Which of 16 films with (001) faces has an ionisation energy of 8.180 eV, within 0.200 eV? The ionisation energy is calculated for one candidate at a time with HSE06 in VASP 6.6.1. Known band gaps from earlier calculations, one per candidate:

| candidate | crystal structure | film | band gap (eV) |
|---|---|---|---|
| Mg4VO5(001) | I4/m | 8.5 Å | 1.6 |
| BaTiS4(001) | C2/c | 13.9 Å | 2.3 |
| SiO2(001) | rutile | 9.4 Å | 4.5 |
| SrSnO3(001) | Pnma | 11.4 Å | 2.9 |
| GaBiO3(001) | Pcca | 14.9 Å | 3.0 |
| CuWO4(001) | P2/c | 10.0 Å | 3.0 |
| TaGaO4(001) | P2/c | 12.4 Å | 4.6 |
| AgPbAsS3(001) | P2_1/c | 7.2 Å | 2.2 |
| Sr3SiO(001) | Pnma | 14.1 Å | 0.4 |
| AlSiP3(001) | Pnma | 6.1 Å | 1.9 |
| LaAs2(001) | P2_1/c | 20.3 Å | 0.6 |
| ZnGeO3(001) | Pnma | 7.5 Å | 3.2 |
| SiN2(001) | Pa-3 | 8.9 Å | 4.8 |
| Ca2PN3(001) | Cmce | 11.2 Å | 3.5 |
| BaMoO4(001) | I4_1/a | 12.6 Å | 5.6 |
| Li9BiSb2(001) | Immm | 13.9 Å | 1.4 |

Earlier results for films with (001) faces show that those with a larger band gap mostly have a higher ionisation energy. This guides the choice.

SiN2(001) is calculated first and gives 6.656 eV.

The value is too low. Moving to a larger band gap, we take BaMoO4(001), whose band gap is 5.6 eV, and obtain 8.002 eV.

The result meets the target, so this crystal ends the search.